Finding the biaxial strain in its plane at which NbIBrO (single layer) has a given electron affinity

The task is to find the biaxial strain in its plane at which NbIBrO (single layer) has an electron affinity of 4.60 eV. A deviation of 0.01 eV is allowed. Each run is a calculation with PBE, done in GPAW 26.7.0. The allowed settings are -0.75, 0, +0.75 and +1.5 %. We cannot run a calculation at any other setting.

We start at 0 %. The result is 4.54 eV.

The value falls short of the target. A second point is needed to see the trend. At +1.5 % we get 4.43 eV.

By a linear estimate, the target is reached at about -0.82 %. We take -0.75 %, the nearest setting. The run gives 4.60 eV.

This value is close enough to the target of 4.60 eV. The search stops here.

We now collect the runs in one table. They appear in the order in which they were made.

```json
[
  {"strain (%)": 0, "electron affinity (eV)": 4.54},
  {"strain (%)": 1.5, "electron affinity (eV)": 4.43},
  {"strain (%)": -0.75, "electron affinity (eV)": 4.60}
]
```